Which of 10 crystals of space group Pa-3 has a formation energy of -0.258 eV/atom, within 0.020 eV/atom? Candidates are calculated one at a time with PBEsol in Quantum ESPRESSO 7.5.

Earlier calculations give the volume per atom of each candidate:

```
candidate	volume per atom (Å³)
AlSb	26.411
CdS2	20.740
PdSe2	19.432
FeSe2	15.313
NiAs2	15.589
FeS2	12.573
PtBi2	25.381
SiSb2	24.287
SiS2	15.350
SiAs2	18.291
```

For crystals of space group Pa-3, the formation energy is mostly higher where the volume per atom is larger, according to earlier results. The next candidate is chosen on this basis.

SiAs2 comes first and gives -0.014 eV/atom. The result lies above the target, so the search moves to a smaller volume per atom. FeS2, at 12.573 Å³, gives -0.727 eV/atom. The last two results give a linear estimate of about 16.334 Å³ for the volume per atom, so NiAs2, at 15.589 Å³, is next. It gives -0.270 eV/atom. This is the crystal being looked for. The search ends after three runs.